We want to know at which biaxial strain in the (001) plane the volume per atom of TiV4Si3 (I4/mcm) comes to 13.47 Å³, give or take 0.05 Å³. The calculations were done with r2SCAN in the unnamed code. I should say that runs are possible at -3, -1.5, 0, +1.5 and +3 % and at nothing in between.

The first run, at 0 %, gave 13.21 Å³. The value so far is too low. Since stretching a crystal usually gives it more volume, the next setting belongs on the side that corrects this, so I tried +3 %, which gives 13.78 Å³. A straight line through the last two runs reaches the target at about +1.4 %. The nearest setting available is +1.5 %, which gave 13.49 Å³. This result is close enough to 13.47 Å³, so no further runs are needed. The search took three runs in total.